Picking a crystal from crystals that contain selenium by its effective electron mass

In this example we had 8 crystals that contain selenium and wanted to find one with an effective electron mass of 0.16 mₑ, within 0.01 mₑ. We calculated the effective electron mass with PBE+D3 in CP2K, one candidate at a time. We did not relax the structures in this step. They had already been relaxed with PBEsol. The minimum direct gap of each candidate was already known from earlier calculations. We listed these values in the table below.

<table>
<tr><th>candidate</th><th>minimum direct gap (eV)</th></tr>
<tr><td>AlGaSe3 (Cm)</td><td>0.92</td></tr>
<tr><td>Cd5SeS4 (R3m)</td><td>0.76</td></tr>
<tr><td>Sn2SeS3 (Ima2)</td><td>0.77</td></tr>
<tr><td>Zn2Cd2TeSe3 (Cm)</td><td>0.38</td></tr>
<tr><td>MgZn4CdSe6 (C2)</td><td>1.32</td></tr>
<tr><td>Na2Li2SeO (R3m)</td><td>1.60</td></tr>
<tr><td>Zn2Cd4Se3S3 (P3m1)</td><td>0.75</td></tr>
<tr><td>Mg2Zn2Te3Se (Pm)</td><td>0.84</td></tr>
</table>

We used a trend seen in earlier results for crystals that contain selenium: those with a larger minimum direct gap mostly had a larger effective electron mass. This guided which candidate we picked. We began with Na2Li2SeO and obtained an effective electron mass of 0.31 mₑ. Since the value was too high, the next candidate needed a smaller minimum direct gap. We took AlGaSe3 (0.92 eV), which gave 0.18 mₑ. Using a linear estimate from the last two results, we expected the target at a minimum direct gap of about 0.82 eV. Among the remaining candidates, Mg2Zn2Te3Se was nearest, at 0.84 eV. It gave 0.11 mₑ. At this point the search stopped without a match. Based on the results so far and the rule that guided the search, the crystal we wanted should have had a minimum direct gap between 0.84 eV and 0.92 eV, but none of the untried candidates fell in that range. The closest result came from AlGaSe3, with 0.18 mₑ.